Calculations with r2SCAN in VASP are used to find the strain along [0001] under uniaxial stress at which Pt2Si (P-62m) has a volume per atom of 14.679 Å³, to within 0.010 Å³. At settings other than 0, +1.2, +2.4 and +3.6 %, no runs could be done.

The search begins at 0 %, and the result there is 14.601 Å³. Up to this point the value was too low. It is known that stretching a crystal usually gives it more volume, so the search moved to +2.4 % and obtained 14.702 Å³. With the target between the values at 0 % and +2.4 %, the next setting is +1.2 %, which gives 14.649 Å³. No available setting meets the target. The results for +1.2 % and +2.4 % enclose 14.679 Å³, yet both lie outside the tolerance. Of these, +2.4 % comes closest with 14.702 Å³. Interpolating in a straight line gives about +1.9 % for the setting that would match.